Point defects in crystals that contain sulfur: screening by change in volume per atom

Target: a change in volume per atom of 2.1 % (within 0.2 %) among 12 point defects in crystals that contain sulfur. Candidates are calculated one at a time with PBE+D3(BJ) using the unnamed code. The following values of distance to the site's neighbours come from earlier calculations on the candidates.

| candidate | crystal structure | defect | mean distance to neighbours (Å) |
|---|---|---|---|
| Ge5Se3S7 | P3m1 | 14.3% Cl | 2.655 |
| W3MoTe4S4 | Pm | P-doped, cell of 24 atoms | 2.420 |
| Ta2NiS5 | Cmcm | 25% La | 2.975 |
| Ge2Se3S | P3m1 | P-doped, cell of 24 atoms | 2.429 |
| Hf2Sn2Se3S5 | Cm | P-doped, cell of 24 atoms | 2.561 |
| Nb2W2Se3S5 | P3m1 | As-doped, cell of 36 atoms | 2.583 |
| GaInS2 | P-6m2 | 6.25% Br | 2.855 |
| W3MoS8 | Pmm2 | P-doped, cell of 24 atoms | 2.413 |
| WMoSe2S2 | P-6m2 | Bi-doped, cell of 24 atoms | 2.854 |
| Nb2WMoS8 | Pmm2 | Ga-doped, cell of 48 atoms | 2.492 |
| Mo4Se3S5 | P3m1 | As-doped, cell of 36 atoms | 2.533 |
| NbMo3S8 | Pmm2 | 12.5% P | 2.415 |

The candidates are point defects in crystals that contain sulfur. Earlier results for point defects in crystals that contain sulfur indicate that a larger distance to the site's neighbours mostly comes with a larger change in volume per atom, and this guides which candidate is tried. The first candidate is As-doped Mo4Se3S5, with a change in volume per atom of -0.6 %. Too low: the search moves to a larger distance to the site's neighbours, choosing Bi-doped WMoSe2S2 (2.854 Å). The result is 3.4 %. The next candidate, Ge5Se3S7 with 14.3% Cl, has a smaller distance to the site's neighbours of 2.655 Å and gives 2.1 %. This crystal is the one that was looked for. No further candidates are checked.